For HgI (I4/mmm), we look for the pressure that gives a volume per atom of 31.03 Å³ within 0.20 Å³. The volume per atom is calculated with SevenNet-0+D3(BJ), using SevenNet 0.13.0. For this question, the set of allowed settings is fixed: 0, 1, 2 and 3 GPa.

The first setting tried is 0 GPa, which gives 35.15 Å³. At this point the result is too high. It is known that pressure lowers the volume per atom. Applying this, the next setting is 1 GPa, and the run gives 33.08 Å³. A linear estimate from the last two runs puts the target near 2.0 GPa. We use the closest available setting, 2 GPa. It gives 31.89 Å³. A straight line through the last two runs reaches the target at about 2.7 GPa. The nearest available setting is 3 GPa, and it gives 31.04 Å³. This meets the target: at 3 GPa, the result is 31.04 Å³.